### Candidates for a target minimum optical phonon frequency among crystals of space group P-3m1

Objective: identify which of 15 crystals of space group P-3m1 has a minimum optical phonon frequency of 82.13 cm⁻¹, within 3.00 cm⁻¹. The minimum optical phonon frequency is calculated with MACE-MPA-0 in MACE, one candidate at a time.

Known bulk moduli of the candidates, from earlier calculations, are as follows.

| candidate | bulk modulus (GPa) |
|---|---|
| SrNbAl2O6 | 142.76 |
| LuYAl2O6 | 171.89 |
| Cu3AuSn4 | 71.27 |
| Ti2NbAl3 | 123.21 |
| NiRh2 | 248.71 |
| Ba2Li2Mg2O5 | 85.97 |
| LuScO3 | 161.33 |
| VWC2 | 430.87 |
| Ag3I2Br | 36.02 |
| Au3PdSn4 | 77.92 |
| Cs2GaAgCl6 | 11.44 |
| HfAl2CdO6 | 162.67 |
| NiPdBi2 | 79.79 |
| TiTa2Ru3 | 213.00 |
| TaNbC | 260.16 |

Guide for crystals of space group P-3m1: a higher bulk modulus mostly means a higher minimum optical phonon frequency, according to earlier results.

LuYAl2O6 is calculated first. Its minimum optical phonon frequency is 95.71 cm⁻¹. The result is above the target, so the next candidate has a lower bulk modulus: Ti2NbAl3, at 123.21 GPa. It gives 80.31 cm⁻¹. This crystal meets the target of 82.13 cm⁻¹ within tolerance. The search ends after two runs.